Which pressure brings the density of TaVO5 (Cmmm) to 4.434 g/cm³ within 0.010 g/cm³? Runs with CHGNet 0.3.0 in the chgnet package answer this. We can only run the calculations at 0, 1.5, 3, 4.5 and 6 GPa.

A first calculation at 1.5 GPa returns 4.227 g/cm³. The current value is too low, and pressure raises the density. We therefore try 3 GPa and get 4.284 g/cm³.

From the last two runs, a straight line hits the target at roughly 6.9 GPa. At 6 GPa, the closest setting, the result is 4.429 g/cm³. That matches 4.434 g/cm³ within the tolerance, and the search is done.